Tuning the volume per atom of Cu3AsSe4 (I-42m) by strain along [001] under uniaxial stress

Using UPET 0.3.1 with PET-OMat-S, we searched for the strain along [001] under uniaxial stress that brought the volume per atom of Cu3AsSe4 (I-42m) to 22.12 Å³, within a tolerance of 0.01 Å³. Only the settings -1.5, -0.75, 0, +0.75 and +1.5 % were available for the calculations.

At -0.75 %, the initial run resulted in 22.05 Å³.

The result was too low, so the next setting was taken on the side indicated by the relation that stretching a crystal usually gives it more volume. +0.75 % was then calculated, giving 22.12 Å³. The result was accordingly accepted as matching the target of 22.12 Å³, and the search was stopped.